# Search over biaxial strain in the (0001) plane for a target effective hole mass of SiC (R3m)

Target: an effective hole mass of 0.721 mₑ for SiC (R3m), within 0.003 mₑ. Parameter: biaxial strain in the (0001) plane. Method: PBEsol in VASP. Only the settings -1, -0.5, 0, +0.5 and +1 % can be run.

The search starts at 0 %, with a result of 0.618 mₑ. The result falls short of the target. A second run at -1 %, needed to establish the direction, yields 0.719 mₑ. The result is within the tolerance, so no further runs are needed. Total: two runs.